Using SIESTA with LDA, we search for the pressure that gives WSeS (R3m) a lattice parameter a of 3.1997 Å, accepting any result within 0.0010 Å of this value. Runs are available at 0, 1, 2 and 3 GPa and at no other setting.

At 0 GPa, the starting point of the search, the result is 3.2039 Å. As the current result is too high and pressure usually shortens the lattice parameters, the search continues on the side this indicates, with 1 GPa. That run gives 3.1964 Å. No available setting meets the tolerance. The target of 3.1997 Å lies between the results for the neighbouring settings 0 GPa and 1 GPa, but neither comes close enough. The closer of the two is 1 GPa, with 3.1964 Å, and a straight line between the two results reaches the target at about 0.6 GPa.